Finding the thickness of a film with (11-20) faces that gives Al3Ag (P-6m2) a target mean nearest-neighbour distance

The task is to find the thickness of a film with (11-20) faces at which Al3Ag (P-6m2) has a mean nearest-neighbour distance of 2.742 Å, within 0.005 Å. Calculations with PET-MAD-S 1.6 in UPET provide the answer. For this task, you pick your runs from 4.3, 7.2, 10.1 and 13 Å and from nothing else.

At 13 Å, the first calculation yields 2.759 Å.
The first value is too high, and the setting behind it already lies at the edge of the range. The remaining candidates all lie on one side, and 10.1 Å comes next. It yields 2.742 Å.
At 10.1 Å the result, 2.742 Å, lies within the tolerance. This takes two runs in total.